## Search over pressure for a prescribed lattice parameter c of ScAl4BN6 (P3m1)

At which pressure does the lattice parameter c of ScAl4BN6 (P3m1) come to 14.949 Å within 0.005 Å? This was determined from a series of PBEsol calculations performed with Quantum ESPRESSO 7.5. Runs are available at 0, 1.5, 3 and 4.5 GPa and at no other settings.

We began at 0 GPa, which yields 14.980 Å. The value obtained so far is too high. Since pressure usually shortens the lattice parameters, the next run was made at 3 GPa, which gives 14.918 Å.

The last two values, joined by a straight line, point to about 1.5 GPa. Since 1.5 GPa is the closest available setting, it was used next and gives 14.948 Å. This lies within the tolerance, and the search ends here.